PtTeSe (P3m1): finding the pressure that gives the wanted mean nearest-neighbour distance

The question is at what pressure the mean nearest-neighbour distance of PtTeSe (P3m1) reaches 2.609 Å, to within 0.001 Å. It is answered by calculations with PBE+D3(BJ) in GPAW. The set-up allows 0, 1, 2 and 3 GPa only, so any answer has to come from one of these.

Starting at 2 GPa, the result is 2.599 Å. Because pressure usually brings the atoms closer together, and the current value is too low, 0 GPa is the setting to try next. It gives 2.609 Å. That is within the tolerance of the target, so the search stops here after two runs.